Which of these 14 crystals of space group Cmmm has a maximum zone-centre phonon frequency without LO shift of 871.37 cm⁻¹, within 10.00 cm⁻¹? To find out, I calculate the maximum zone-centre phonon frequency without LO shift for one candidate at a time with rigid-ion Morse in LAMMPS.

From earlier calculations, the bulk modulus of each candidate is already known. Here they are:

\begin{tabular}{lr}
\hline
candidate & bulk modulus (GPa) \\
\hline
Ba2SrTi3O9 & 164 \\
BaCa2Ti3O9 & 172 \\
Mg3ZnO4 & 173 \\
Si3GeO8 & 296 \\
Ba2CaTi3O9 & 166 \\
TiSnO4 & 222 \\
ZrGeO4 & 275 \\
Ba3ZrSn2O9 & 162 \\
Sr3ZrTi2O9 & 171 \\
Ba3Ti2SnO9 & 160 \\
GeSn3O8 & 229 \\
ZrTi3O8 & 234 \\
SiGe2SnO8 & 265 \\
GeSnO4 & 247 \\
\hline
\end{tabular}

Earlier results for crystals of space group Cmmm show that those with a higher bulk modulus mostly have a higher maximum zone-centre phonon frequency without LO shift, so I used that to guide the choice. I started with ZrTi3O8, which gave 918.48 cm⁻¹. The result lies above the target. The next candidate was TiSnO4, with a lower bulk modulus of 222 GPa, and it gave 871.04 cm⁻¹. Since that is close enough to 871.37 cm⁻¹, this crystal is the one the search was meant to find, and the search ends after two runs.